This search looked for the pressure at which Al (fcc) had a transverse speed of sound of 3.7 km/s, within 0.1 km/s. All runs used PBEsol in Quantum ESPRESSO 7.5. Runs could be carried out only at 0, 3, 6 and 12 GPa.

A first run was made at 12 GPa. It gave 4.3 km/s. The first result, obtained at the end of the available range, was too high. Only one direction was left to search, and 6 GPa was tried next. It gave 4.0 km/s. A straight line through the last two runs reached the target at about 0.0 GPa. The nearest available setting was 0 GPa, which gave 3.5 km/s. The last two runs, joined by a straight line, pointed to about 2.4 GPa. The next run was therefore made at 3 GPa, the nearest available setting, and gave 3.7 km/s. The value fell within the tolerance around the target of 3.7 km/s, which ended the search.